The biaxial strain in the (001) plane at which BiSb3Te5Se (Imm2) reaches a target volume per atom

The question was at which biaxial strain in the (001) plane the volume per atom of BiSb3Te5Se (Imm2) comes to 29.90 Å³, within 0.03 Å³. We answered it with PET-OMAD-S calculations in UPET 0.3.1. No setting other than -0.75, 0, +0.75 and +1.5 % is accessible to the calculations.

The starting point was 0 %, which gave 30.13 Å³.

So far the result is too high. It is known that stretching a crystal usually gives it more volume. The search therefore moves to −0.75 %. There the value is 29.89 Å³.

This meets the tolerance. In total, the search required two runs.

Interpolating between the runs, exactly 29.90 Å³ would be reached at about −0.719 %.